### Finding the biaxial strain in the (001) plane that gives Si7Sn9 (Cm) a target mean nearest-neighbour distance

We run MACE with MACE-MPA-0+D3(BJ) at several values of the biaxial strain in the (001) plane until the mean nearest-neighbour distance of Si7Sn9 (Cm) lies within 0.001 Å of 2.569 Å. Runs are possible only at 0, +1.2, +2.4 and +3.6 %, and the search therefore stays within this set.

Starting at 0 %, we find 2.553 Å.
So far the value is too low. We know that stretching a crystal usually moves its atoms apart. The next run therefore uses +1.2 % and returns 2.561 Å.
A straight line through the last two runs reaches the target at about +2.4 %. The nearest available setting is +2.4 %, and it gives 2.569 Å.
With this result inside the tolerance around the target of 2.569 Å, the search concludes after three runs.